Finding the biaxial strain in the (0001) plane at which MgZrGe2O5 (P3m1) reaches a target maximum zone-centre phonon frequency without LO shift

Which biaxial strain in the (0001) plane gives MgZrGe2O5 (P3m1) a maximum zone-centre phonon frequency without LO shift of 628.99 cm⁻¹, within 4.00 cm⁻¹? Runs with rVV10 in the unnamed plane-wave code are carried out until this is settled. Only the settings -0.75, 0, +0.75 and +1.5 % can be used in the calculations.

We begin at 0 % and obtain 673.66 cm⁻¹. Too high so far. To find out which way the value moves, we try -0.75 % and obtain 697.77 cm⁻¹. A straight line through the last two runs reaches the target at about +1.39 %. The nearest available setting is +1.5 %, which gives 626.97 cm⁻¹. This agrees with the target of 628.99 cm⁻¹ within the tolerance, which concludes the search after three runs.